Using VASP 6.6.1 at the r2SCAN level, we search for the share of Te replaced by Se that brings the lattice parameter a of Zn3CdTe4 (P-43m) to 5.90 Å within 0.02 Å. Within this study, simulations are restricted to 0, 25, 50, 75 and 100 %.

A first calculation at 25 % returns 6.12 Å.

The value exceeds the target. Since a single run gives no direction, we try 0 % next, obtaining 6.22 Å.

A straight line through the last two runs reaches the target near 80 %. The nearest available setting, 75 %, gives 5.90 Å.

This value is within the tolerance, and the search stops here after three runs.